Calculations with PET-MAD-S 1.6, performed with UPET 0.3.1, are used to establish at which biaxial strain in the (0001) plane the volume per atom of LuGa2InO6 (R3) comes to 11.119 Å³ within 0.020 Å³. The settings open to calculation are restricted to -1.6, -0.8, 0, +0.8 and +1.6 %.

At 0 %, the first run yields 11.317 Å³. Because the current result is too high and stretching a crystal usually gives it more volume, the search proceeds to -0.8 %. The value found there is 11.212 Å³. If the last two runs are joined by a straight line, the target is reached at about -1.51 %. The nearest setting that can be used is -1.6 %, where the value is 11.106 Å³. This value lies within the tolerance of the target, so the search is concluded after three runs.